Calculations at the MACE-MPA-0 level in MACE 0.3.16 are used here to find, one by one, which of 14 crystals of space group P4/mmm that contain palladium has a shear modulus of 60.7 GPa, within 2.0 GPa.

Each candidate's formation energy, taken from earlier calculations, appears in the following table.

```
candidate   formation energy (eV/atom)
V3Zn8Pd                        −0.0562
MnNi6Pd                        −0.0296
Fe2NiPd                        −0.0242
FeNiPdPt                       −0.1072
AuPd2Sn                        −0.3607
TiCo2PdSi8                     −0.3442
FeNiPd2                        −0.0674
Y3Zn2Pd                        −0.5498
PdPt                           −0.0325
Fe9NiPd2                        0.0500
MnFeNi5Pd                      −0.0884
HfTiZnPd                       −0.3637
Fe2Co2NiPd                      0.0363
Mg2ZnPd                        −0.4287
```

Among crystals of space group P4/mmm that contain palladium, a higher formation energy has mostly gone with a higher shear modulus in earlier results, and the choice here follows this. Starting with V3Zn8Pd, the calculation gives 55.9 GPa. Too low. Next is Fe2NiPd, whose formation energy of −0.0242 eV/atom is higher, with a result of 70.1 GPa. Since the result is too high, PdPt is chosen next for its lower formation energy of −0.0325 eV/atom, and it gives 59.3 GPa. That matches 60.7 GPa closely enough, so the search stops after three runs.